The task is to find, among 13 crystals of space group P6_3mc, one with a volume per atom of 32.2 Å³, within 0.6 Å³. Candidates are calculated one by one with PET-OMat-S in UPET.

Candidates and their known mean atomic mass:

\begin{tabular}{lr}
\hline
candidate & mean atomic mass (u) \\
\hline
SiSn3 & 96 \\
TaCrAlC & 68 \\
Ge3C & 57 \\
TaGaC2 & 69 \\
TaAlC2 & 58 \\
LiCdSb & 80 \\
MgS & 28 \\
ZnHgS2 & 83 \\
TaBC2 & 54 \\
AlB3N4 & 14 \\
NbSiC2 & 36 \\
ZrTiC2 & 41 \\
La4NiS6O & 69 \\
\hline
\end{tabular}

Among crystals of space group P6_3mc, earlier results link the two properties. When the mean atomic mass is higher, the volume per atom is mostly larger. The choice follows this.

The first candidate is TaCrAlC. Its volume per atom comes out at 13.0 Å³. The value falls short. The choice moves to a higher mean atomic mass: SiSn3, at 96 u. It gives 32.3 Å³. The result is within the tolerance. The search ends with this crystal.